## Adjusting the biaxial strain in the (100) plane to set the minimum direct gap of HfSnO4 (Pmma)

We sought the biaxial strain in the (100) plane at which HfSnO4 (Pmma) had a minimum direct gap of 3.93 eV, within 0.02 eV, and answered the question with r2SCAN in the unnamed plane-wave code. No settings other than -4.5, -3, -1.5 and 0 % could be used for the runs.

Starting at 0 %, the calculation gave 3.69 eV. The opening run sat at the limit of the available settings and fell short of the target. With every remaining setting lying on one side, −1.5 % followed and gave 3.81 eV. A straight line through the last two runs reached the target at about −3.0 %. The nearest available setting was −3 %, which gave 3.92 eV. This lay within the tolerance of the target, and the search ended there after three runs.